Calculations with PBEsol in the unnamed code are used to find the share of Zn replaced by Y at which the lattice parameter a of ZnO (rock salt) comes to 4.31 Å, allowing a deviation of 0.01 Å. Calculations can be performed only at the following settings: 0, 3.7, 6.25 and 12.5 %.

The search begins at 6.25 %, where the value obtained is 4.33 Å. The value exceeds the target. One run alone does not indicate the direction of change, so a further run follows at 0 %, giving 4.26 Å. According to a straight line through the last two points, the target lies at about 4.5 %. Of the available settings, 3.7 % is nearest. It yields 4.30 Å. It agrees with the target of 4.31 Å within the tolerance, which concludes the search.

A complete list of the runs, arranged in the order in which they were made, is given below.

| share replaced (%) | a (Å) |
|---|---|
| 6.25 | 4.33 |
| 0 | 4.26 |
| 3.7 | 4.30 |